The question here is which of 12 crystals of three elements reaches a volume per atom of 14.066 Å³, within 0.800 Å³. Candidates are calculated one after the other with SevenNet-l3i5+D3(BJ), using SevenNet 0.13.0. The search uses the mean atomic mass of each candidate, already known and given in this table.

```
candidate                  mean atomic mass (u)
PbTiO3 (cubic perovskite)                 60.61
Cd3TeSe2 (Cmc2_1)                        103.80
Na3SbTe4 (I-43m)                          87.64
Al2AsP (P-4m2)                            39.96
ScNbO4 (Cmmm)                             33.64
CdPb2I6 (P3m1)                           143.13
AlInO3 (Imma)                             37.96
SrMgO2 (P4/mmm)                           35.98
LaTaO4 (Cmc2_1)                           63.98
ScIn3O6 (R-3)                             48.54
Ta2Zn4O9 (P-3c1)                          51.16
HfTiS4 (P-3m1)                            59.10
```

Earlier results for crystals of three elements show that those with a higher mean atomic mass mostly have a larger volume per atom. This guides the choice of candidates. First, ScIn3O6 is calculated. Its volume per atom is 12.705 Å³. Too low, so the next choice is Ta2Zn4O9, whose mean atomic mass is higher (51.16 u). The result is 11.163 Å³. Against the rule of thumb, the result moved away from the target with Ta2Zn4O9. The mean atomic mass does not account for everything, so the search goes on. To bring the result up, the search picks a crystal with a higher mean atomic mass: PbTiO3 (60.61 u). It gives 12.275 Å³. Drawing a straight line through the last two points gives a mean atomic mass of roughly 75.83 u for the target, and the nearest remaining candidate, Na3SbTe4 (87.64 u), yields 29.381 Å³. By a linear estimate from the last two results, the target corresponds to a mean atomic mass near 63.44 u. The closest remaining candidate is LaTaO4 (63.98 u), which yields 13.711 Å³. With this result the search is complete. It took five runs in total.